Searching among crystals that contain aluminium for a crystal with a chosen maximum zone-centre phonon frequency without LO shift

The aim is to find which of 11 crystals that contain aluminium has a maximum zone-centre phonon frequency without LO shift of 591.0 cm⁻¹, within 20.0 cm⁻¹, calculating one candidate at a time with SevenNet-0 in SevenNet. Earlier calculations already provide bulk modulus for all candidates, summarised in this table.

```
candidate	bulk modulus (GPa)
KAlTe2 (P3m1)	18.27
YTiAl2O6 (P-3m1)	179.30
Zr10Al3As3 (P-62m)	104.48
Zn2AlGa3O8 (R-3m)	169.20
AlCu6Sn (Pmm2)	118.60
Al2GaSb2As (P3m1)	49.78
ScAlCu2O4 (P-3m1)	139.73
AlIn3O6 (R3)	160.18
Al6Sb2AsP3 (Pm)	68.99
Al6Ni3Rh2Ru (Pmm2)	170.50
YAlO3 (cubic perovskite)	197.09
```

The choice of candidates draws on earlier results for crystals that contain aluminium, in which those with a higher bulk modulus mostly show a higher maximum zone-centre phonon frequency without LO shift. The search begins with Al6Sb2AsP3, which gives 417.8 cm⁻¹. Too low. Next is Zr10Al3As3, whose bulk modulus of 104.48 GPa is higher, with a result of 297.7 cm⁻¹. The result for Zr10Al3As3 moved away from the target, against the rule of thumb, so bulk modulus is not all that counts. The search goes on. Since the result is too low, YAlO3 is chosen next for its higher bulk modulus of 197.09 GPa, and it gives 780.6 cm⁻¹. Joining the last two results by a straight line gives a bulk modulus of about 160.73 GPa. AlIn3O6, with 160.18 GPa, is nearest among those left and yields 596.8 cm⁻¹. Here the result is within the tolerance around the target 591.0 cm⁻¹, so this is the crystal sought.